This search determines the pressure that brings the lattice parameter c of Na4SiGeO6 (Cm) to 4.95 Å, within 0.01 Å. Calculations use PBE and are performed in the unnamed code. Runs are available only at the following settings: 0, 3, 6 and 9 GPa.

First run: setting 6 GPa, result 4.77 Å.

The current result is too low. It is known that pressure usually shortens the lattice parameters. Accordingly, 0 GPa is chosen next. Result: 4.94 Å. The result agrees with the target of 4.95 Å within the tolerance. The search is complete after two runs.